Tuning the volume per atom of Si3GeSn2N8 (Pm) through the share of Si replaced by C

To find the share of Si replaced by C at which Si3GeSn2N8 (Pm) attains a volume per atom of 10.93 Å³, within 0.20 Å³, we performed a series of PBE calculations with Quantum ESPRESSO. Since runs are possible only at 0, 33.3, 66.7 and 100 %, the answer is restricted to these values.

Starting at 0 %, we obtain 12.82 Å³.
With the first run at the edge of the range giving too high a value, the search could continue in one direction only, and the run at 33.3 % then gave 12.10 Å³.
The straight line defined by the last two results crosses the target at approximately 87 %, so the next run was made at 100 %, the nearest available setting. It yields 10.25 Å³.
Drawing a straight line through the last two points suggests that the target is reached at roughly 75 %. At the nearest available setting, 66.7 %, the calculation yields 11.41 Å³.
The target of 10.93 Å³ falls between the results obtained at 66.7 % and 100 %, which are neighbours among the available settings. Neither result is within the tolerance, however, and the search therefore found no setting. The closest is 66.7 %, which gave 11.41 Å³, while linear interpolation puts the crossing at about 80 %.